# Dependence of the transverse strain of Ni3PtSi4 (Pm) on the strain along [010] under uniaxial stress

The question is at which strain along [010] under uniaxial stress the transverse strain of Ni3PtSi4 (Pm) reaches 1.325 %, within 0.100 %. Calculations with CHGNet 0.3.0 in the chgnet package provide the answer. Only the settings -3, -1.5, +1.5 and +3 % can be examined, as the runs are restricted to these values.

The first calculation, at −1.5 %, gives 0.681 %. It is known that a crystal that is stretched in one direction usually shrinks across it. As the result so far was too low, the search continued with −3 %, yielding 1.348 %. This meets the target: at −3 % the value is 1.348 %, reached after two runs. Interpolated between the runs, the setting for exactly 1.325 % lies at about −2.95 %.